The aim is to find, among 10 crystals of space group Pmmm, a crystal whose maximum atomic spin moment is 1.6 μB within 0.1 μB. Each candidate is calculated in turn with PBE in VASP.

We list the mean nearest-neighbour distance of the candidates in the table below. The values are taken from earlier calculations.

| candidate | mean nearest-neighbour distance (Å) |
|---|---|
| Ti2NbVS8 | 2.37 |
| Ti2NbVSe8 | 2.50 |
| MnNi4Pd2Pt | 2.60 |
| TiFeNiPt | 2.63 |
| MnFe4Pd2Pt | 2.65 |
| CoCuPt2 | 2.66 |
| Nd2Zn3Tl3 | 3.21 |
| Ti2NbVO8 | 1.98 |
| TiCrCN | 2.09 |
| Nb2VWO8 | 2.00 |

We rely on a trend found in earlier results for crystals of space group Pmmm. A larger mean nearest-neighbour distance there mostly comes with a larger maximum atomic spin moment. This trend informs which candidate to try. The first candidate is MnFe4Pd2Pt, with a maximum atomic spin moment of 3.5 μB. The result is above the target. A smaller mean nearest-neighbour distance is chosen next: Nb2VWO8, with 2.00 Å, which gives 1.6 μB. This crystal meets the target within the tolerance. The search is complete.